Screening crystals of two elements for a given Drude plasma energy

The question is which of 15 crystals of two elements has a Drude plasma energy within 0.20 eV of 8.07 eV. r2SCAN calculations in the unnamed plane-wave code are done for one candidate at a time. The crystal structures had been relaxed with PBEsol before these calculations.

The following table gives the Fermi velocity of every candidate. These values come from earlier calculations.

```
candidate   structure  mean Fermi velocity (×10⁵ m/s)
ZnAu        CsCl type                           15.91
Ir3Si      Cu3Au type                            2.87
NiAg3           P-6m2                            6.20
CuIr            P-3m1                            4.34
InSb        CsCl type                           11.73
NbAl         I4_1/amd                            4.77
InPd        CsCl type                           11.36
ScPt        CsCl type                            8.49
TaNi2          I4/mmm                            4.52
RbSe2          I4/mmm                            2.90
NiCu3           P-6m2                            5.73
TiMo        CsCl type                            4.41
LuC2           I4/mmm                           10.63
CoW2         fluorite                            3.64
YC2            I4/mmm                            9.74
```

The choice was guided by earlier results for crystals of two elements, in which a higher Fermi velocity mostly comes with a higher Drude plasma energy. The first calculation is for NiAg3 and gives 6.89 eV. Too low a value calls for a higher Fermi velocity. The next candidate, ScPt with 8.49 ×10⁵ m/s, gives 7.56 eV. A straight line through the last two results puts the target at a Fermi velocity of about 10.23 ×10⁵ m/s. Of the crystals left, LuC2 comes nearest, at 10.63 ×10⁵ m/s, and gives 7.58 eV. The result is too low, so a crystal with a higher Fermi velocity is chosen next: InSb, with 11.73 ×10⁵ m/s. It gives 9.88 eV. From the last two results, a linear estimate gives roughly 10.86 ×10⁵ m/s for the Fermi velocity. The candidate left that comes nearest is InPd (11.36 ×10⁵ m/s). It gives 8.11 eV. This is the crystal being searched for, and the search ends after five runs.